**Finding the share of Ga replaced by Al that gives Ga4SbAs2P (Cm) a chosen mean nearest-neighbour distance**

The mean nearest-neighbour distance of Ga4SbAs2P (Cm) is to be brought to 2.4488 Å, within 0.0004 Å, by a suitable choice of share of Ga replaced by Al. The calculations use MACE-MPA-0 in MACE. The choice is limited to 0, 25, 50, 75 and 100 %, since these are the only settings at which runs can be made.

The search starts at 0 %, with a result of 2.4525 Å.

The search began at the edge of the available settings, where the result came out too high. This leaves one direction open, and the run with 50 % gives 2.4485 Å. This is close enough to the target to fall within the tolerance, and the search finishes with two runs.